We determine the biaxial strain in the (001) plane at which the volume per atom of AlInAs2 (P-4m2) reaches 25.73 Å³ to within 0.05 Å³, using PBEsol calculations performed with GPAW. The set of settings at which runs were possible comprises -2.4, -1.2, 0, +1.2 and +2.4 % and no others.

An initial calculation at 0 % yields 25.33 Å³. The value obtained so far is too low. Since stretching a crystal usually gives it more volume, the next run used +1.2 %, which gave 25.59 Å³. A linear estimate based on the last two runs places the target near +1.8 %. The closest available setting is +2.4 %, which yields 25.84 Å³. Although +1.2 % and +2.4 % are neighbouring settings whose results enclose the target of 25.73 Å³, both remain outside the tolerance. The search therefore ends without a match. The closest result, 25.84 Å³, belongs to +2.4 %, and interpolation suggests that the target would be reached at about +1.9 %.